The aim is to find, among 13 crystals of space group Amm2, one with a density of 4.478 g/cm³ to within 0.200 g/cm³. I compute the density for one candidate at a time using r2SCAN in GPAW 26.7.0.

The following table lists the mean atomic mass of all candidates, which is known beforehand.

```
candidate	mean atomic mass (u)
CsGeIBr2	98.4
Mn3CrGa2	59.4
Ba2TiPbO6	62.6
SiGe6Pb	83.9
Y3Sc3FeP2	57.7
KYHf2O6	58.1
Ti3MoSi8	38.7
TaVFe2O8	39.3
Si7C	26.1
Ba2NbBiO6	67.3
Si3Ge2SnC2	46.5
NiPt2Ge2	118.8
K4Li2AsP	34.5
```

I guide the selection by a trend seen in earlier results for crystals of space group Amm2: a higher mean atomic mass mostly comes with a higher density. TaVFe2O8 is calculated first and gives 5.244 g/cm³. Too high. A crystal with a lower mean atomic mass comes next, namely K4Li2AsP at 34.5 u, which gives 1.952 g/cm³. The result falls short of the target. I therefore choose Ti3MoSi8, whose mean atomic mass is higher at 38.7 u, and obtain 4.544 g/cm³. This crystal matches the target of 4.478 g/cm³ within the tolerance, so it is the one I was looking for. The search took three runs.